The question here is at which pressure the mean nearest-neighbour distance of Al4Ga4AsN7 (Pm) reaches 1.948 Å, within 0.001 Å. Calculations with PBE in VASP are used to answer it. Only the settings 0, 1.5, 3 and 4.5 GPa can be used for the calculations.

The first run, at 0 GPa, gives 1.960 Å. The value so far is too high. Since pressure usually brings the atoms closer together, the next run moves to 1.5 GPa, which gives 1.954 Å. A straight line through the last two runs reaches the target at about 3.0 GPa. The nearest available setting is 3 GPa, which gives 1.949 Å. This is within the tolerance, so the search ends here after three runs.